The aim was to find which of 16 crystals of space group P6/mmm that contain fluorine has a volume per atom of 10.0 Å³, within 0.8 Å³. Candidates were calculated one after another using PBE in VASP.

The candidates and their known mean atomic mass are listed below.

\begin{tabular}{lr}
\hline
candidate & mean atomic mass (u) \\
\hline
Be4Br3F2 & 35 \\
YF5 & 31 \\
La4LuF3 & 98 \\
SiF5 & 21 \\
LaSc2F & 62 \\
TaNb3F2 & 83 \\
Hf2F & 125 \\
InH2F3 & 29 \\
La3Si2F & 82 \\
Sr3CdF2 & 69 \\
MnF2 & 31 \\
Sc3ZrF2 & 44 \\
Y3Zr2F & 78 \\
AlCl2F & 29 \\
Y2SiF2 & 49 \\
TiCuF4 & 31 \\
\hline
\end{tabular}

Among crystals of space group P6/mmm that contain fluorine, a higher mean atomic mass mostly goes with a larger volume per atom, according to earlier results. We use this to guide the search. The first candidate was YF5, with a volume per atom of 21.3 Å³. With the result above the target, we turned to SiF5, whose mean atomic mass of 21 u is lower. It yielded 9.6 Å³. It is therefore the crystal that was looked for. The search required two runs.